Calculations with PBEsol in VASP 6.6.1 are used to find the thickness of a film with (100) faces at which MgF2 (rutile) has a mean nearest-neighbour distance of 1.9566 Å, to within 0.0020 Å. Calculations are available for 4.6, 6.9, 9.3 and 11.6 Å only.

Starting at 4.6 Å, a value of 1.9199 Å is obtained. Since the value at the extreme setting was already too low, the search is limited to the settings on one side. 9.3 Å is tried next and gives 1.9501 Å. The change was in the right direction but too small. A run further on, at 11.6 Å, gives 1.9572 Å. With this, the tolerance is satisfied. In total, three runs were made.